Here we search 11 crystals of three elements for a longitudinal speed of sound of 4.00 km/s. The tolerance is 0.20 km/s. We calculate one candidate after the other with PBE in GPAW 26.7.0. From earlier calculations, each candidate has a known mean nearest-neighbour distance. The table collects them.

| candidate | structure | mean nearest-neighbour distance (Å) |
|---|---|---|
| ZrCoAs | half-Heusler | 2.53 |
| ZnCd2Te3 | P3m1 | 2.76 |
| CaMoO3 | cubic perovskite | 2.14 |
| LiGa2Ni | Heusler | 2.57 |
| V2RuW | Heusler | 2.64 |
| ScAuSn | half-Heusler | 2.82 |
| NbAlFe2 | Heusler | 2.56 |
| In2TeS | Pmn2_1 | 2.64 |
| RuWGe2 | Heusler | 2.68 |
| ScPdSb | half-Heusler | 2.76 |
| Al2InSb3 | P3m1 | 2.71 |

To choose, we use what earlier results show for crystals of three elements. Those with a larger mean nearest-neighbour distance mostly have a lower longitudinal speed of sound. We begin with V2RuW and get 5.96 km/s. Too high. The next candidate should have a larger mean nearest-neighbour distance. We choose ScAuSn, whose mean nearest-neighbour distance is 2.82 Å, and get 4.14 km/s. So the search ends here, after two runs. This is the crystal we wanted.